# The minimum direct gap of crystals of space group Cc and the search for a match

Which of 10 crystals of space group Cc has a minimum direct gap of 3.31 eV, within 0.10 eV? We calculate the minimum direct gap for one candidate at a time, with r2SCAN in the unnamed code.

Earlier calculations supply one number per candidate: its mean nearest-neighbour distance. The table gives these numbers.

| candidate | mean nearest-neighbour distance (Å) |
|---|---|
| BaPI | 2.8489 |
| AlGaO3 | 1.7390 |
| ZrSiN2O | 1.7267 |
| Ge3Sn3N8 | 1.8886 |
| BeCd2Se3 | 2.3782 |
| Li2GeS3 | 2.2611 |
| MgCd2Se3 | 2.6003 |
| TiGeN2O | 1.7982 |
| Sb2TeSeS | 2.5869 |
| SiSnN2O | 1.7320 |

For crystals of space group Cc, earlier results point one way. When the mean nearest-neighbour distance is larger, the minimum direct gap is mostly smaller. That helps decide which candidate to try. The first candidate is AlGaO3. Its minimum direct gap comes out at 4.05 eV. Too high. Ge3Sn3N8 has a larger mean nearest-neighbour distance, namely 1.8886 Å, so it comes next. It gives 1.65 eV. Draw a straight line through the last two points. It reaches the target at a mean nearest-neighbour distance of roughly 1.7851 Å. TiGeN2O, at 1.7982 Å, is the closest match left. It gives 3.07 eV. So the search comes up empty. The wanted mean nearest-neighbour distance should sit between 1.7390 Å and 1.7982 Å. That follows from the results so far and from the rule that guided the search. But none of the remaining candidates lies in that range. The closest was TiGeN2O, with 3.07 eV.